Using VASP and PBE, we sought the biaxial strain in the (001) plane at which the mean nearest-neighbour distance of ScAl2InN4 (I-4) comes to 1.972 Å, with a tolerance of 0.001 Å. No setting other than -1, 0, +1 and +2 % can be run.

First result: 1.977 Å, at +1 %. Because stretching a crystal usually moves its atoms apart, a result that is too high points to −1 %. That run gives 1.968 Å. A linear estimate from the last two runs puts the target at about −0.1 %, so we run the closest setting, 0 %, and get 1.973 Å. That matches 1.972 Å within tolerance, so the search stops here, after three runs.